I looked for the share of S replaced by Se at which the volume per atom of ZnS (zinc blende) comes to 20.225 Å³, within 0.200 Å³, using PET-OMat-S in UPET 0.3.1. The available settings for runs are 0, 25, 50, 75 and 100 %, and no others.

Starting at 50 % gives 21.868 Å³. That is too high, and one run does not show which way to go, so the second run is at 25 %. It gives 21.018 Å³. A linear estimate through the last two runs gives about 2 %. 0 % is the nearest setting there, with 20.202 Å³. That is close enough to 20.225 Å³, so no further runs are needed.